# Finding the biaxial strain in the (110) plane that gives NbRh3 (Cu3Au type) a chosen density

The task is to find the biaxial strain in the (110) plane at which the density of NbRh3 (Cu3Au type) reaches 11.70 g/cm³, within 0.05 g/cm³. Calculations with HSE06 in the unnamed code answer it. Settings are fixed in advance. They are -3, -1.5, 0, +1.5 and +3 %, and runs are possible at these only.

The opening run uses +3 %. It yields 11.24 g/cm³. So far the result is too low. Since stretching a crystal usually lowers its density, the search moves to 0 %. That run gives 11.73 g/cm³.

The target is met. The search ends here, after two runs. Exactly 11.70 g/cm³ would lie at about +0.18 %. This follows from interpolation between the runs.